Which of the point defects in crystals that contain indium reaches the wanted change in volume per atom

We search 10 point defects in crystals that contain indium for a change in volume per atom of 3.88 % within 0.20 %, running rev-vdW-DF2 in CP2K 2026.2 for one candidate after another.

For each candidate, the distance to the site's neighbours is already known from previous calculations:

```
candidate    crystal structure                      defect  mean distance to neighbours (Å)
Al3In2As5                 Imm2  Se-doped, cell of 30 atoms                           2.6807
RbIn6Ag4                 P-6m2                      25% Hg                           3.0547
LaInPtSi2                 Pmm2                    12.5% Ge                           2.6877
In4SbP3                  P-43m  Si-doped, cell of 32 atoms                           2.5663
In4Sb3As                 P-43m                    6.25% Sn                           2.8600
InSe                       R3m                    7.14% Pd                           2.6931
Ga2In3As3P2                R3m                    16.7% Te                           2.8881
Al2In4Sb3P3                 Cm                    16.7% Ge                           2.7553
InAs               zinc blende                      25% Pb                           2.8191
In2CdS4                   Ama2  Ge-doped, cell of 28 atoms                           2.4442
```

The choice of candidate follows a trend seen in earlier results for point defects in crystals that contain indium: a larger distance to the site's neighbours mostly comes with a larger change in volume per atom. The first candidate is Si-doped In4SbP3, with a change in volume per atom of -1.70 %. Since the value is too low, we choose Ga2In3As3P2 with 16.7% Te, whose distance to the site's neighbours is larger at 2.8881 Å. The result is 3.84 %. The search therefore ends here, with this crystal as the one sought.